To establish the share of Te replaced by S at which the lattice parameter a of Sb4Te3Se3 (C2/m) equaled 18.59 Å to within 0.06 Å, a series of PBEsol+D3 calculations was run in SIESTA. Only the settings 0, 33.3, 66.7 and 100 % were available for the calculations.

At 33.3 %, the initial run resulted in 19.00 Å. With the value above the target and only one run available, the direction was unknown. A second run at 0 % gave 19.57 Å. A straight line through the last two runs reached the target at about 57 %. The nearest available setting, 66.7 %, gave 18.61 Å. The result was accordingly accepted as matching the target of 18.59 Å, and the search was stopped.